Adjusting thickness of a film with (010) faces to reach a target minimum direct gap in CsCN (Amm2)

This section finds the thickness of a film with (010) faces at which the minimum direct gap of CsCN (Amm2) comes to 5.200 eV, within 0.010 eV, using calculations with r2SCAN in GPAW 26.7.0. Calculations are available only at 8.6, 11.5, 14.4 and 17.2 Å.

Starting at 17.2 Å, the result is 5.135 eV. The search began at the end of the range of settings, where the result came out too low. This leaves settings on one side only. With 11.5 Å the calculation gives 5.289 eV. With the target between the results at 11.5 Å and 17.2 Å, 14.4 Å is chosen next, between the two. It yields 5.199 eV. That is close enough to the target of 5.200 eV, and the search stops here.